# Picking from crystals that contain oxygen a crystal with the right mean nearest-neighbour distance

Here is the search for a mean nearest-neighbour distance of 1.962 Å, within 0.010 Å, among 11 crystals that contain oxygen. The mean nearest-neighbour distance was calculated for one candidate at a time, with PET-MAD-S 1.6 in UPET. The table below lists each candidate together with its mean atomic mass, known beforehand.

| candidate | structure | mean atomic mass (u) |
|---|---|---|
| MgHg2O3 | P-3m1 | 78.91 |
| LaYAl2O6 | I-42m | 37.78 |
| HfTiPb2O6 | P4/mmm | 73.68 |
| ZrSnPb2O6 | Fm-3m | 72.03 |
| ScGaO3 | R3c | 32.54 |
| HfWO5 | Pmma | 63.19 |
| HfWO4 | Cmmm | 71.05 |
| Si2SnO6 | C2 | 30.10 |
| RbOs2O6 | Fd-3m | 62.44 |
| ZrWO5 | Pmm2 | 50.72 |
| NaNbO3 | Cmcm | 32.78 |

Past results for crystals that contain oxygen show the mean atomic mass and mean nearest-neighbour distance rising together for the most part, with a higher mean atomic mass generally meaning a larger mean nearest-neighbour distance. That shaped the order of the search.

I started with NaNbO3, which came out at 2.075 Å. Since the result is above the target, I picked Si2SnO6, whose mean atomic mass is lower, at 30.10 u. It came out at 1.652 Å. The value falls short, which calls for a higher mean atomic mass. ScGaO3, with 32.54 u, gave 1.956 Å. So this is the crystal in question, and the search ended after three runs.